This section determines, by PET-OMat-S+D3(BJ) calculations in UPET 0.3.1, the strain along [11-20] under uniaxial stress that brings the volume per atom of LiNbO2 (P6_3/mmc) to 9.454 Å³ with a tolerance of 0.008 Å³. The set of permitted settings is limited to -3, -2, -1 and 0 %, and any run must use one of these.

Starting at -3 % yields 9.355 Å³. The value so far is too low. Since stretching a crystal usually gives it more volume, the next setting lies on the side this indicates, and -2 % gives 9.406 Å³. A straight line through the last two runs reaches the target at about -1.1 %. The nearest available setting is -1 %, which gives 9.455 Å³. This is within tolerance of the target, so the search ends here.